Our task is to find, among 12 films with (11-20) faces, a crystal whose electron affinity equals 4.29 eV within 0.06 eV. Calculations with HSE06@PBE in GPAW 26.7.0 are carried out for one candidate at a time. The structures on which these results rest had been relaxed with LDA beforehand.

For each candidate, the band gap has already been calculated. The table gives these values.

```
candidate       crystal structure   film  band gap (eV)
ZnCdSe2(11-20)               P3m1  6.1 Å          2.928
Zn4SeS3(11-20)               P3m1  5.7 Å          3.842
MgSiO3(11-20)                 R-3  7.1 Å          5.423
CaZrO3(11-20)                P3m1  3.5 Å          5.195
MgCdTe2(11-20)               P3m1  6.8 Å          2.990
MgHgS2(11-20)                 R3m  4.1 Å          3.649
BN(11-20)                wurtzite  3.8 Å          3.537
MgHgSe2(11-20)               P3m1  8.5 Å          2.325
Li3Sb(11-20)             P6_3/mmc  9.1 Å          1.216
MgZnO2(11-20)                R-3m  5.9 Å          2.838
GaBP2(11-20)                  R3m  7.0 Å          1.446
Al2AsP(11-20)                P3m1  7.8 Å          2.486
```

For films with (11-20) faces, earlier results indicate that the electron affinity is mostly smaller where the band gap is larger. The choice of candidate is guided accordingly.

We begin with BN(11-20), for which the calculation gives 3.46 eV.

This is too low, so a crystal with a smaller band gap is taken next: MgHgSe2(11-20), with a band gap of 2.325 eV. It gives 4.01 eV.

Joining the last two results by a straight line, we expect the target at a band gap of roughly 1.708 eV. Among the candidates left, GaBP2(11-20) (1.446 eV) is nearest, and its result is 4.33 eV.

This crystal is therefore the one sought, and the search ends here.